# Screening crystals that contain yttrium for a target band gap

Using GPAW with SCAN, the workflow calculates the band gap of 10 crystals that contain yttrium one by one until it finds a value of 3.947 eV, within 0.200 eV. The geometries entering the workflow had already been relaxed using PBEsol, not the method of the property calculations. For all candidates the mean atomic mass is known in advance, as the following table shows.

```
candidate  structure  mean atomic mass (u)
YScIn2N4        Pmm2                 52.44
YAlN2           P3m1                 35.98
Y2Si2O7         C2/m                 31.45
LaYO3           P3m1                 55.16
YCu2Ge2       I4/mmm                 72.25
LuY          WC type                131.94
YTaPb2F12       C222                 57.01
YInN2           P3m1                 57.94
Y2PdPtBi2        R3m                149.55
YOs4P12         Im-3                 71.85
```

Among crystals that contain yttrium, earlier results show that those with a higher mean atomic mass mostly have a smaller band gap. This guides the choice of the next candidate.

Beginning with YScIn2N4, the workflow obtains a band gap of 1.861 eV.

This is too low, so the next candidate should have a lower mean atomic mass. The choice is Y2Si2O7, whose mean atomic mass is 31.45 u, and it gives 5.452 eV.

From the last two points, a linear estimate suggests a mean atomic mass of roughly 40.25 u. The candidate nearest to this is YAlN2, with 35.98 u, and its result is 2.228 eV.

No crystal found in the search reaches 3.947 eV, and the workflow therefore closes after three runs. Following the rule used to choose candidates, and in light of the values already computed, the mean atomic mass of the wanted crystal is expected to lie between 31.45 u and 35.98 u. None of the untried candidates does, so the search ends with Y2Si2O7's 5.452 eV as the closest result.